The search concerned 14 films that contain strontium. A surface energy of 0.842 J/m², with a tolerance of 0.030 J/m², was to be found, and the candidates were calculated one at a time at the MACE-MPA-0+D3(BJ) level with MACE 0.3.16.

For each candidate, the mean nearest-neighbour distance was determined in earlier calculations. These values are listed in the following table.

```json
[
  {"candidate": "SrMg2CO(11-20)", "crystal structure": "P3m1", "film": "5.6 Å", "mean nearest-neighbour distance (Å)": 2.1923},
  {"candidate": "Sr2MgB2O6(100)", "crystal structure": "C2/m", "film": "12.0 Å", "mean nearest-neighbour distance (Å)": 1.6671},
  {"candidate": "SrSi2(001)", "crystal structure": "P4_132", "film": "8.1 Å", "mean nearest-neighbour distance (Å)": 2.6364},
  {"candidate": "Sr4Bi2O(100)", "crystal structure": "I4/mmm", "film": "7.6 Å", "mean nearest-neighbour distance (Å)": 2.8482},
  {"candidate": "Sr2ZrHfO6(100)", "crystal structure": "I4/m", "film": "5.8 Å", "mean nearest-neighbour distance (Å)": 2.0962},
  {"candidate": "SrTiO3(100)", "crystal structure": "I4/mcm", "film": "11.1 Å", "mean nearest-neighbour distance (Å)": 2.0018},
  {"candidate": "BaSrZr2O6(100)", "crystal structure": "I-42m", "film": "11.8 Å", "mean nearest-neighbour distance (Å)": 2.1656},
  {"candidate": "SrSnO3(100)", "crystal structure": "Pnma", "film": "11.6 Å", "mean nearest-neighbour distance (Å)": 2.1313},
  {"candidate": "SrTe(001)", "crystal structure": "rock salt", "film": "13.4 Å", "mean nearest-neighbour distance (Å)": 3.2738},
  {"candidate": "SrCeO3(11-20)", "crystal structure": "P3m1", "film": "3.9 Å", "mean nearest-neighbour distance (Å)": 2.1601},
  {"candidate": "Sr2HfSnO6(100)", "crystal structure": "I4/m", "film": "8.5 Å", "mean nearest-neighbour distance (Å)": 2.1238},
  {"candidate": "BaSr4O5(010)", "crystal structure": "Immm", "film": "7.8 Å", "mean nearest-neighbour distance (Å)": 2.5542},
  {"candidate": "SrCaTi2O6(100)", "crystal structure": "I-42m", "film": "10.9 Å", "mean nearest-neighbour distance (Å)": 1.9893},
  {"candidate": "SrCa3O4(010)", "crystal structure": "C2/m", "film": "6.9 Å", "mean nearest-neighbour distance (Å)": 2.2645}
]
```

Since, for films that contain strontium, a larger mean nearest-neighbour distance has mostly been accompanied by a lower surface energy in earlier results, candidates are chosen with this in view.

1. A first calculation for SrCa3O4(010) gave 1.606 J/m².
2. The value exceeds the target. Accordingly, SrTe(001), whose mean nearest-neighbour distance is larger at 3.2738 Å, was calculated next and yielded 0.483 J/m².
3. A linear estimate from the last two results placed the target at a mean nearest-neighbour distance of about 2.9511 Å. The nearest candidate left was Sr4Bi2O(100) (2.8482 Å), which gave 0.822 J/m².

This crystal meets the tolerance and is recorded as the result of the search, which required three runs.